We want the thickness of a film with (100) faces at which the mean nearest-neighbour distance of SnO2 (rutile) reaches 2.0246 Å, within 0.0010 Å, and we find it with PBEsol calculations in GPAW 26.7.0. The runs are limited to 4.8, 7.2, 9.5 and 11.9 Å, and nothing in between.

Running first at 4.8 Å, we get 2.0103 Å. Starting at an end of the range, we get a value that is too low. That leaves one direction to search in. 9.5 Å comes next and gives 2.0326 Å. The target falls between what we get at 4.8 Å and at 9.5 Å. We try 7.2 Å, in between, and it gives 2.0244 Å. We are within the tolerance now, so we can stop. In total it takes three runs.